To find a crystal with a change in volume per atom of 0.51 % (tolerance 0.10 %) among 8 hafnium-doped crystals that contain oxygen, we calculated candidates individually with PBEsol in VASP 6.6.1.

Earlier calculations provide the distance to the site's neighbours for every candidate, as given below.

| candidate | crystal structure | defect | mean distance to neighbours (Å) |
|---|---|---|---|
| BaSrZrTiO6 | I-4 | Hf-doped, cell of 40 atoms | 2.071 |
| ZrO2 | P2_1/c | Hf-doped, cell of 24 atoms | 2.136 |
| Sc2AlInO6 | R3 | Hf-doped, cell of 40 atoms | 2.076 |
| Ba2YRuO6 | Fm-3m | Hf-doped, cell of 40 atoms | 2.096 |
| BaSrTi2O6 | Pmm2 | Hf-doped, cell of 40 atoms | 2.048 |
| RbYO2 | R-3m | Hf-doped, cell of 28 atoms | 2.131 |
| ScBiO3 | R3c | Hf-doped, cell of 30 atoms | 2.083 |
| SrTiO3 | I4/mcm | Hf-doped, cell of 40 atoms | 2.038 |

Guided by earlier results for hafnium-doped crystals that contain oxygen, candidates were chosen on the basis that a larger distance to the site's neighbours mostly goes with a smaller change in volume per atom among them.

The first candidate, Hf-doped BaSrTi2O6, gives a change in volume per atom of 2.01 %. Being too high, the value calls for a larger distance to the site's neighbours. For Hf-doped ScBiO3, with 2.083 Å, the result is 0.56 %. Accordingly, this is the crystal being sought, found after two runs.